Locating a given effective electron mass among crystals of three elements

This record addresses the following question: which of 10 crystals of three elements has an effective electron mass of 0.896 mₑ, within 0.030 mₑ? The effective electron mass is calculated for one candidate at a time with PBE in the unnamed plane-wave code. The table below lists, for each candidate, the band gap obtained in earlier calculations.

```
candidate,structure,band gap (eV)
TiSiO4,F-43m,4.04
Al3SbAs2,Pm,0.90
ZnCd2Se3,Imm2,0.62
Ge4TeSe3,R3m,0.32
AlIn3P4,Amm2,0.93
GaAlSb2,Pmn2_1,0.45
ZrSiC2,P6_3mc,0.70
Al3InO6,Cm,3.08
LuGaO3,R3c,3.10
HfCd2O4,Pbam,1.37
```

The choice of candidate is guided by earlier results for crystals of three elements: where the band gap is larger, the effective electron mass is mostly larger as well.

TiSiO4 is taken first. Its effective electron mass comes out as 3.821 mₑ. As the result exceeds the target, the next candidate should have a smaller band gap. ZnCd2Se3, with 0.62 eV, yields 0.063 mₑ. The straight line through the two most recent results reaches the target at a band gap of about 1.38 eV. HfCd2O4, whose band gap of 1.37 eV is nearest, yields 0.232 mₑ. Too low, so the search moves to a larger band gap. Al3InO6, with 3.08 eV, gives 0.337 mₑ. This result is too low. A crystal with a larger band gap is therefore next. This is LuGaO3, with a band gap of 3.10 eV. It gives 0.354 mₑ. After five runs, the search is complete and has not found the wanted crystal. The interval from 3.10 eV to 4.04 eV is where its band gap is expected to lie, judging by the results so far and the search rule, yet no remaining candidate falls inside it. The value closest to the aim of 0.896 mₑ was 0.354 mₑ, obtained for LuGaO3.